### Setting the volume per atom of Co5Pd3Si8 (Cm) by variation of strain along [100] under uniaxial stress

Using PBE in the unnamed plane-wave code, runs on Co5Pd3Si8 (Cm) are made at several values of strain along [100] under uniaxial stress until the volume per atom comes to 13.022 Å³, within 0.006 Å³. No settings other than 0, +1, +2 and +3 % could be computed in this series.

At 0 %, the result was 12.986 Å³.

Given that stretching a crystal usually gives it more volume, a value that is too low indicates on which side the next setting should lie. Accordingly, +1 % was chosen and gave 13.022 Å³.

This result falls within the accepted tolerance around the target of 13.022 Å³. No further setting was tested.